The question for TiSn3Se4S4 (C2/m) is at which biaxial strain in the (010) plane its mean nearest-neighbour distance reaches 2.5779 Å, within 0.0006 Å. We answer it with SevenNet-l3i5 calculations in SevenNet 0.13.0. We cannot choose the setting freely, because runs are possible only at 0, +1, +2 and +3 %.

The search begins at 0 %, where the value is 2.5736 Å.

As stretching a crystal usually moves its atoms apart, and the present value is too low, the search moves towards +2 %. With this setting we obtain 2.5816 Å.

The linear estimate from the last two runs is about +1.1 %. The nearest available setting is +1 %, and there the value is 2.5775 Å.

This is within the tolerance of the target, so the search ends here.